This search determines the strain along [0001] under uniaxial stress that gives BeHgS2 (R3m) a band gap of 0.74 eV within 0.02 eV. Each run is a PBEsol calculation in GPAW 26.7.0. Only the following settings can be computed: 0, +1.2, +2.4 and +3.6 %.

The initial run is at +3.6 %. It gives 0.49 eV. Starting from an extreme setting gave a value that is too low. That leaves settings on one side only, and the next run, with +1.2 %, gives 0.74 eV. This meets the target within the tolerance. The search ends after two runs.